Among 12 crystals of four elements, the aim is to find one whose shear modulus equals 30 GPa to within 4 GPa. Candidates are calculated one after another with PET-OMat-S in UPET.

The table below lists the volume per atom of every candidate, taken from earlier calculations.

| candidate | volume per atom (Å³) |
|---|---|
| Hf2Ti2CN3 (R3m) | 10.9 |
| Li2Ga2Te3Se (Fmm2) | 28.6 |
| AlIn3Ag4Se8 (C2) | 28.0 |
| ScV2IN2 (P-6m2) | 14.2 |
| Ti2NiIrGe2 (Pmn2_1) | 14.8 |
| RbKHo2S4 (C2/m) | 26.7 |
| ZrTiNb2Si8 (C222) | 15.1 |
| Co2PdIrGe4 (Pm) | 14.9 |
| Al3GaIn2P6 (P3m1) | 22.6 |
| Ti2Ni2SiSn (Pmn2_1) | 15.0 |
| CsRb3Ga4S8 (C2) | 31.2 |
| Ni2Ir2SiGe (P3m1) | 13.1 |

Within crystals of four elements, earlier results link a larger volume per atom to a smaller value of shear modulus in most cases. The candidates are chosen accordingly. The first candidate is Li2Ga2Te3Se, with a shear modulus of 15 GPa. Too low a value calls for a smaller volume per atom, so RbKHo2S4 (26.7 Å³) follows. It gives 28 GPa. This crystal matches the target 30 GPa, so the search stops here after two runs.